**Locating a chosen band gap within crystals of space group F-43m that contain oxygen**

The aim of this search is a band gap of 3.813 eV within 0.050 eV among 10 crystals of space group F-43m that contain oxygen. The band gap of each candidate was calculated individually with PBEsol in the unnamed code. The volume per atom of each candidate is known from earlier calculations and is listed below.

```
candidate   volume per atom (Å³)
BaSrFeBiO6                13.679
Cd4SiSnO8                 12.747
HfSnO4                    29.422
Cu8SeO3                   14.896
LiEuHfWO6                 12.650
Cu8SeSO2                  16.236
TiNi4SnO8                 10.505
KEuHfWO6                  12.905
Cu6SiO8                   14.671
Cu8Se3O                   20.031
```

Among crystals of space group F-43m that contain oxygen, a larger volume per atom has mostly gone with a larger band gap in earlier results, and I chose candidates accordingly.

For the first candidate, Cu6SiO8, the calculation gives 0.000 eV. Since the result falls short of the target, the next candidate has a larger volume per atom. I took HfSnO4 (29.422 Å³) and obtained 3.816 eV. With this result, the crystal meets the target value 3.813 eV, and no further candidates were needed.